**Finding the biaxial strain in the (001) plane at which TiTa2NbC4 (P2/m) reaches a given mean nearest-neighbour distance**

The target is a mean nearest-neighbour distance of 2.1900 Å for TiTa2NbC4 (P2/m), within 0.0010 Å, and the setting to find is the biaxial strain in the (001) plane. The runs used PBEsol in VASP 6.6.1. Runs are possible only at -0.75, 0, +0.75 and +1.5 %.

The first setting is +1.5 %. The result is 2.2145 Å. The value so far is too high. Since stretching a crystal usually moves its atoms apart, the next run was 0 %, which gave 2.1979 Å.

The last two runs give a linear estimate of about −0.71 %. The next run is at −0.75 %, the nearest setting, and gives 2.1900 Å. The target is met at −0.75 %, with 2.1900 Å, after three runs in total.